# Solution sheet: biaxial strain in the (0001) plane and the density of Al2Ni7Ge2 (P-6m2)

Goal: the biaxial strain in the (0001) plane where Al2Ni7Ge2 (P-6m2)'s density comes to 7.832 g/cm³, within 0.020 g/cm³. Calculations are done with PBEsol in VASP 6.6.1. Runs are possible only at -2.25, -1.5, -0.75 and 0 %.

We begin at 0 % and get 7.707 g/cm³. The result is too low. Recall that stretching a crystal usually lowers its density. We therefore try -1.5 % and get 7.883 g/cm³. The last two runs give a straight line. It reaches the target at about -1.07 %. We run at -0.75 %, the nearest setting, and get 7.796 g/cm³. No setting meets the target. The settings -1.5 % and -0.75 % are neighbours, and 7.832 g/cm³ lies between their results. Neither is close enough. The nearest is -0.75 %, which gives 7.796 g/cm³. Linear interpolation puts the target at about -1.06 %.